At which biaxial strain in the (001) plane does the isotopically pure lattice thermal conductivity at 300 K of CaSe (rock salt) come to 20.0 W/(m K), within 0.3 W/(m K)? This was determined from PBEsol calculations in Quantum ESPRESSO. Only the settings -3, -2, -1 and 0 % are accessible in the present set of runs.

At -3 %, the initial calculation yields 22.0 W/(m K). -1 % was tried next, because the first run, made at the end of the range of settings, gave a value that was too high and left candidates on one side only. It gave 18.2 W/(m K). From a straight line through the two most recent points, the target lies at roughly -1.9 %. At -2 %, the closest setting available, we obtain 20.1 W/(m K). Since this result is within the tolerance, no further runs were needed. In total, the search took three runs.